Screening crystals of space group Fm-3m by elastic constant C12

This exercise looks for an elastic constant C12 of 125.3 GPa, within 5.0 GPa, among 11 crystals of space group Fm-3m. Candidates are run one after the other with LDA in the unnamed plane-wave code.

The table below lists the formation energy of each candidate from earlier calculations.

```
candidate  formation energy (eV/atom)
BaLaTi2O6                     -3.5787
Zn6SnO8                       -1.5932
La2MnFeO6                     -2.8383
LiPd7                         -0.1685
CaSiF6                        -3.7563
LiPt7                         -0.2599
CoPt7                         -0.0130
LiAg7                         -0.0769
La2MnCoO6                     -2.7874
BaLaZr2O6                     -3.5345
La2MnRuO6                     -2.6265
```

Earlier results for crystals of space group Fm-3m show that those with a higher formation energy mostly have a higher elastic constant C12. This guides the choice of the next candidate.

For LiPd7, the first candidate, the calculation gives 172.1 GPa. This is too high, so the next candidate has a lower formation energy: Zn6SnO8, with -1.5932 eV/atom. It gives 137.8 GPa. The result exceeds the target. We pick a crystal with a lower formation energy, La2MnRuO6 at -2.6265 eV/atom, and obtain 128.4 GPa. This crystal meets the target of 125.3 GPa, and the search stops here.